Using PET-OMat-S in UPET 0.3.1, I look for the pressure at which MnHgSeS (P3m1) reaches a density of 5.89 g/cm³, within 0.01 g/cm³. Runs are available at 0, 0.5, 1 and 2 GPa and at no other settings.

At 0 GPa, the result is 5.77 g/cm³.

The value so far is too low. Since pressure raises the density, I moved to 1 GPa, which gives 5.89 g/cm³.

This result lies within the tolerance of the target, and I stop after two runs.